The biaxial strain in the (001) plane at which the density of Ni6Pt2Si7Ge (Pm) comes to 8.16 g/cm³, within 0.01 g/cm³, is sought. Calculations were performed with PBE in the unnamed plane-wave code. No settings other than -3, -2, -1 and 0 % were considered in the calculations.

At 0 %, the first run yields 7.94 g/cm³. The next run used -1 %, which gave 8.02 g/cm³. This setting was chosen on the side indicated by physics, since stretching a crystal usually lowers its density and the preceding value was too low. The target is estimated at about -2.8 % by a straight line through the two latest runs. The nearest setting that can be used is -3 %, and it gives 8.16 g/cm³. The deviation from the target is within the tolerance. The search was therefore closed.